At what biaxial strain in the plane normal to [001] does SiC (P6_3mc) attain a width of the top valence band of 2.53 eV, to within 0.01 eV? Calculations with r2SCAN in the unnamed code are used to answer this. Calculations are available only at the following settings: -1.66, -1.54, 0 and +0.22 %.

The first run, at -1.66 %, gives 2.76 eV. The initial calculation was made at an extreme setting and produced a value above the target. This leaves only settings on one side, and the search proceeds to 0 %, for which the result is 2.56 eV. Drawing a straight line through the two most recent points, one expects the target at roughly +0.25 %. The run at +0.22 %, the nearest available setting, gives 2.53 eV. The target of 2.53 eV is thereby met within the tolerance, and the search stops here.

The complete set of runs, arranged in the order in which they were made, is given in the table below.

```
strain (%)  top valence band width (eV)
-1.66                              2.76
0                                  2.56
0.22                               2.53
```